NiAsSe (P2_13): setting the mean nearest-neighbour distance by varying the pressure

The aim is to find the pressure that brings the mean nearest-neighbour distance of NiAsSe (P2_13) to 2.3950 Å, with a tolerance of 0.0050 Å. Runs were done with rSCAN in VASP 6.6.1. Apart from 0, 4, 8 and 16 GPa, no settings are accessible to the runs.

The first run, at 0 GPa, gives 2.4203 Å. The value so far is too high. Since pressure usually brings the atoms closer together, the next run uses 8 GPa, which gives 2.3681 Å. A straight line through the last two runs reaches the target at about 3.9 GPa. The nearest available setting is 4 GPa, which gives 2.3920 Å. The result is close enough to the target of 2.3950 Å, and three runs were needed in total.

The table below lists every run mentioned above, in the sequence in which the runs were made.

| pressure (GPa) | mean nearest-neighbour distance (Å) |
|---|---|
| 0 | 2.4203 |
| 8 | 2.3681 |
| 4 | 2.3920 |